**Among crystals of space group C2, a crystal with the right formation energy**

This search aims to find which of 9 crystals of space group C2 reaches a formation energy of -0.51 eV/atom, to within 0.04 eV/atom. The calculations use PET-OMAD-S+D3(BJ) in UPET 0.3.1, one crystal after another.

The table below lists the mean atomic mass of each candidate, which is already known.

| candidate | mean atomic mass (u) |
|---|---|
| SiSnPb2Cl12 | 61.66 |
| Zr3Si3N8 | 33.57 |
| In2CuAuTe2Se2 | 112.91 |
| In2Cu2SeS3 | 66.49 |
| Zn6Te2Se3S | 76.37 |
| Mg3Zn3Al4N8 | 27.17 |
| Si2GeS6 | 35.68 |
| Al3InAs2P2 | 50.94 |
| In3As2P | 87.55 |

Among crystals of space group C2, the mean atomic mass and the formation energy tend to rise together in earlier results, so a higher mean atomic mass points to a higher formation energy. This helps decide where to look.

To start with, In3As2P is calculated and gives -0.13 eV/atom.

Being too high, the result points towards a lower mean atomic mass, so SiSnPb2Cl12 is tried next. Its mean atomic mass is 61.66 u, and it yields -1.14 eV/atom.

Following a straight line through the last two points leads to a mean atomic mass of about 77.81 u. The best match left is Zn6Te2Se3S, with 76.37 u, and the calculation returns -0.53 eV/atom.

This is within the tolerance of the target value, so this crystal is the answer.